## Which of the crystals of space group R-3 has the required transverse speed of sound

This search goes through 13 crystals of space group R-3 one at a time, calculating the transverse speed of sound with PBE in VASP, until one reaches 1.47 km/s within 0.10 km/s. For each candidate, the volume per atom from earlier calculations is as follows:

```
candidate  volume per atom (Å³)
CaSc2SnO6                13.549
Pr2TiAlO6                11.517
Sc2SnPbO6                14.575
CaPdBr6                  30.018
Li2TaSbO6                10.802
Li2NbAsO6                 9.871
Hf8O13                   14.148
ZnSnCl6                  24.459
MgSiO3                    9.044
NaNbO3                   13.265
Li2TaPO6                  9.120
CaSnO3                   13.870
Zr8O13                   14.669
```

For crystals of space group R-3, earlier results show that a larger volume per atom mostly goes with a lower transverse speed of sound. The choice of candidate follows this. The first candidate is MgSiO3, with a transverse speed of sound of 5.68 km/s. Above the target, hence a larger volume per atom: CaPdBr6, with 30.018 Å³, gives 1.43 km/s. So this is the one, and the search is complete after two runs.